The aim was to find the share of Sn replaced by Ge at which the lattice parameter c of BaSn3 (P6_3/mmc) reached 5.338 Å, within 0.010 Å. This was determined by calculations with LDA in the unnamed code. The runs were restricted to the following settings: 0, 16.7, 66.7 and 83.3 %.

A first calculation at 66.7 % yielded 5.199 Å.

Because the value was too low and the direction of change was not yet known, 0 % was tried next, with a result of 5.333 Å. The target of 5.338 Å was thereby met within the tolerance, and the search ended after two runs.